Calculations with PET-OMAD-S in UPET 0.3.1 are used to find which of 9 crystals of three elements reaches a transverse speed of sound of 4.88 km/s, within 0.08 km/s. We go through the candidates one by one. Each candidate comes with a known mean atomic mass, as listed here.

```
candidate	structure	mean atomic mass (u)
In4AsP3	I-42m	78.4
TaNbBi2	Imm2	173.0
ScInN2	P3m1	46.9
Hf5Nb2N7	C2/m	84.0
In5Sb4As	R3m	113.6
In2SbP	P-4m2	95.6
YInN2	C2/m	57.9
VAlO4	Cmcm	23.7
AlCuO2	P6_3/mmc	30.6
```

Among crystals of three elements, a higher mean atomic mass has mostly gone with a lower transverse speed of sound in earlier results. This helps us decide which candidate to try. The search opens with YInN2, whose transverse speed of sound turns out to be 3.62 km/s. That is too low, so next we pick a crystal with a lower mean atomic mass: VAlO4, at 23.7 u. It gives 4.88 km/s. That value is near enough to the target, and we stop here with this crystal.